Here the task is to find the biaxial strain in the (001) plane that brings the band gap of SiO2 (C222_1) to 5.657 eV, with a tolerance of 0.005 eV. The runs are done with PW91 in Quantum ESPRESSO. For the structures I relied on a prior relaxation with PBEsol, a separate method from the one behind these numbers. My calculations are limited to the following settings: -2, -1, 0, +1 and +2 %.

I begin at 0 %, which gives 5.688 eV.

That is too high, and a single run does not tell me which way to go, so I try +1 % next. This gives 5.660 eV. This is close enough to the target of 5.657 eV, and the search ends after two runs.